# Target effective hole mass of H11C19 (P2_1/c): scan over pressure

At which pressure does the effective hole mass of H11C19 (P2_1/c) come to 2.60 mₑ, within 0.03 mₑ? Runs with r2SCAN in VASP were made to find out. Before these calculations, the structures had been relaxed with r2SCAN+D3(BJ). No runs were possible between or beyond the listed settings, which were 0, 0.5, 1 and 2 GPa.

The run at 0 GPa came first and gave 3.01 mₑ. With the first run already at the end of the available settings and its result too high, only one side was left to search. The run at 0.5 GPa followed and gave 2.85 mₑ. A linear estimate from the last two runs put the target at about 1.28 GPa. The run was made at 1 GPa, the nearest available, and gave 2.62 mₑ. This was close enough to 2.60 mₑ, and the search was closed after three runs.